Among 13 crystals that contain antimony, which one has a minimum optical phonon frequency of 97 cm⁻¹ to within 5 cm⁻¹? We calculate the minimum optical phonon frequency with r2SCAN in VASP 6.6.1, taking one candidate at a time. The table below lists the bulk modulus of each candidate, as known from earlier calculations.

```
candidate,structure,bulk modulus (GPa)
MnPtSb,half-Heusler,118.84
Al3SbAsP,P3m1,71.02
ScPdSb,half-Heusler,108.92
CaCd2Sb2,P-3m1,44.75
IrSbTe,P2_13,134.02
AlB3Sb4,Amm2,82.96
Ag3Sb,Pmm2,80.59
Ga3SbAsP,Cm,69.54
ThSbS,P4/nmm,89.04
AlInSbAs,P3m1,56.54
AlIn3Sb2P2,Amm2,57.74
AlBSbP,P3m1,92.59
AlCdSbSe,R3m,52.98
```

Earlier results for crystals that contain antimony show that those with a higher bulk modulus mostly have a higher minimum optical phonon frequency. We use this to guide the choice among the candidates.

We begin with AlCdSbSe, whose minimum optical phonon frequency comes out at 45 cm⁻¹.

To raise the value, the next candidate is AlB3Sb4, with a higher bulk modulus, namely 82.96 GPa. Its result is 48 cm⁻¹.

We are below the target, so a crystal with a higher bulk modulus comes next. For ScPdSb, with 108.92 GPa, the value is 168 cm⁻¹.

If the value changed linearly with the bulk modulus, the target would lie at about 93.56 GPa. Of the candidates still open, AlBSbP (92.59 GPa) is the closest, and it gives 94 cm⁻¹.

This value lies within the tolerance of the target, so this crystal is the one we were looking for.